**Screening crystals of space group Pmmm that contain platinum for a target mean nearest-neighbour distance**

We search 11 crystals of space group Pmmm that contain platinum for a mean nearest-neighbour distance of 2.655 Å, allowing a deviation of 0.007 Å. The calculations, one candidate at a time, use PBE in VASP.

Below you find the mean atomic mass of each candidate, taken as known before the search starts.

```
candidate   mean atomic mass (u)
Fe2CoPt                       91
CoCuPt2                      128
Mn6CuPt5                     114
In2Pt10SeC                   162
Al7Co4Pt                      52
NiCuAgPt                     106
NiPtW2                       155
CuPt3                        162
Cu5Pt                         85
Fe2Ni5Pt                      75
AlCoNiPt                      85
```

We can guide the search with a trend seen in earlier results for crystals of space group Pmmm that contain platinum: where the mean atomic mass is higher, the mean nearest-neighbour distance is mostly larger as well.

We begin the search with Fe2Ni5Pt, obtaining a mean nearest-neighbour distance of 2.516 Å. Because the value is below the target, we look for a higher mean atomic mass and take CoCuPt2 (128 u). Its result is 2.656 Å. This matches the target of 2.655 Å, so the search stops after two runs.